Question: at which share of Si replaced by Ga does the distance to the site's neighbours of Si2GeC (P3m1) reach 2.3459 Å, within 0.0040 Å? Calculations with MACE-MPA-0 in MACE 0.3.16 answer it. Only the settings 0, 5.56, 12.5 and 25 % are available for runs.

A first run at 0 % yields 2.3085 Å. Since the first run sat at one end of the range and came out too low, only the settings on the opposite side are left. 12.5 % is next and gives 2.3539 Å. With the target between the results at 0 % and 12.5 %, the next setting is 5.56 %, giving 2.3447 Å. This lies within the tolerance of the target, so no further run is needed. Total: three runs. By interpolation, the setting for exactly 2.3459 Å is about 6.47 %.